## Crystals that contain zinc screened by mean nearest-neighbour distance

The question is which of 12 crystals that contain zinc reaches a mean nearest-neighbour distance of 2.423 Å to within 0.020 Å. Candidates are calculated one after another with PBEsol+D3 in SIESTA 5.4.2. Already available for all candidates is the mean atomic mass, tabulated below.

| candidate | structure | mean atomic mass (u) |
|---|---|---|
| CdZnS2 | P3m1 | 60.48 |
| MgZnCl4 | C2/m | 38.58 |
| ZnTe | wurtzite | 96.49 |
| MgZnSe2 | P-6m2 | 61.91 |
| MgZn7O8 | R3m | 38.12 |
| Mg2ZnCdO4 | Pm | 36.30 |
| ZnCd5SeS5 | P31m | 72.23 |
| Mg3Zn5O8 | Pm | 32.99 |
| ZnGeBr6 | R3 | 77.18 |
| Zn4TeS3 | P3m1 | 60.66 |
| ZnSnP2 | I-42d | 61.51 |
| Zn4CdSe4S | Imm2 | 72.19 |

The choice is guided by earlier results for crystals that contain zinc: in most of them, a higher mean atomic mass is accompanied by a larger mean nearest-neighbour distance.

Zn4TeS3 is calculated first, giving a mean nearest-neighbour distance of 2.331 Å.

Since the value lies below the target, Zn4CdSe4S is chosen for its higher mean atomic mass of 72.19 u. Its result is 2.425 Å.

This is the crystal that was sought, and the search ends.